### Finding the biaxial strain in the (001) plane that gives CuAuSn8 (C222) a target mean nearest-neighbour distance

We search for the biaxial strain in the (001) plane that brings the mean nearest-neighbour distance of CuAuSn8 (C222) to 2.813 Å ± 0.001 Å. All runs use PBE in VASP. The choice of setting is limited to -1, -0.5, 0, +0.5 and +1 %.

A first calculation at 0 % yields 2.822 Å. The last result is too high, and stretching a crystal usually moves its atoms apart. The next setting is -1 %. It yields 2.813 Å. That is close enough to 2.813 Å. No further runs are needed.